Using LDA in SIESTA 5.4.2, we calculate the volume per atom of 14 crystals of three elements one by one until we find a volume per atom of 20.0 Å³ within 0.7 Å³.

The mean atomic mass is already known for every candidate and is listed below.

| candidate | mean atomic mass (u) |
|---|---|
| SrAgO2 (P4/mmm) | 57 |
| ZrSiC2 (P6_3mc) | 36 |
| Zr3Si3N8 (R-3m) | 34 |
| Mg3Zn2S5 (I4/mmm) | 36 |
| In4Se3S (P-6m2) | 91 |
| Ta2WMo (Heusler) | 160 |
| Ga2InAs3 (Imm2) | 80 |
| SnPb4Se5 (I4/mmm) | 134 |
| Ba4Sb2O (I4/mmm) | 116 |
| Zn4As2S (P3m1) | 63 |
| Al3Cu3Ir2 (P3m1) | 82 |
| Pb2TeS (Pm) | 144 |
| TiTaW2 (P4/mmm) | 149 |
| In4GeC2 (R3m) | 79 |

Previous results for crystals of three elements indicate that the volume per atom is mostly larger when the mean atomic mass is higher. That helps us choose among the candidates. For Mg3Zn2S5, the first crystal we calculate, the volume per atom is 16.5 Å³. As the value falls short of the target, the next candidate is chosen with a higher mean atomic mass. This is SrAgO2 (57 u), which yields 14.1 Å³. Here the trend breaks down: SrAgO2 ends up further from the target. We keep in mind that the mean atomic mass is only a rough guide and continue. With the value too low, the next choice is In4Se3S, which has a higher mean atomic mass of 91 u and gives 27.4 Å³. Fitting a straight line to the last two results points to a mean atomic mass of about 72 u. The nearest candidate left is In4GeC2 with 79 u, and we find 19.6 Å³. This is the crystal that meets the target of 20.0 Å³, so the search is complete.